Problem: which of the 10 crystals of space group I2_12_12_1 has a longitudinal speed of sound of 5.4 km/s, to within 0.1 km/s? The longitudinal speed of sound is calculated with MACE-MPA-0 in MACE, one candidate at a time.

The candidates and their volumes per atom, as found in earlier calculations, are given in the table.

```
candidate,volume per atom (Å³)
MgGeAsP,23.80
ZnSiBiSb,29.72
MgSiAsP,22.49
AlBSbP,19.44
AlAgSeS,23.52
ZnCdSeO,19.46
MgZnSiO4,11.80
GaAuAsCl,28.55
GeSeS,26.92
Na2MgSeS,27.25
```

For crystals of space group I2_12_12_1, earlier results show the longitudinal speed of sound is mostly lower where the volume per atom is larger. That points the way.

The first candidate is ZnSiBiSb. Its longitudinal speed of sound comes out at 3.4 km/s. The result is too low, so a crystal with a smaller volume per atom comes next: AlAgSeS, with a volume per atom of 23.52 Å³. It gives 4.1 km/s. A linear estimate from the last two results gives a volume per atom of roughly 12.01 Å³. The closest remaining candidate is MgZnSiO4, at 11.80 Å³, which gives 6.8 km/s. From the last two results, a straight line places the target at about 17.88 Å³ in volume per atom. We take AlBSbP (19.44 Å³) and obtain 5.4 km/s. The result agrees with the target of 5.4 km/s within the tolerance, so this is the crystal sought.